The question here is which pressure brings the volume per atom of Ga3BP2N2 (P3m1) to 13.66 Å³, with a tolerance of 0.06 Å³. The runs were done with PBEsol in VASP 6.6.1. Runs are possible only at the following settings: 0, 3, 6, 9 and 12 GPa.

The first run, at 0 GPa, gives 14.00 Å³.
So far the result is too high, and pressure lowers the volume per atom. That points to 6 GPa as the next setting. It gives 13.34 Å³.
A linear estimate from the last two runs puts the target near 3.1 GPa. We run at 3 GPa, the closest setting available, and get 13.66 Å³.
That meets the target: at 3 GPa, the result is 13.66 Å³, after three runs in all.